Adjusting the pressure to obtain a given lattice parameter c in TiSnPb2O6 (P4/mmm)

To find the pressure for which the lattice parameter c of TiSnPb2O6 (P4/mmm) is 7.929 Å (within 0.008 Å), I ran a series of PBEsol calculations in VASP. Only 0, 3, 6 and 12 GPa can be used as settings.

The first run, at 0 GPa, gives 7.967 Å. At this point the result was too high. It is known that pressure usually shortens the lattice parameters, so the next run used 3 GPa and gave 7.925 Å. This is within the tolerance of the target, so I stopped the search here. By interpolation between the runs, the value of exactly 7.929 Å corresponds to roughly 2.71 GPa.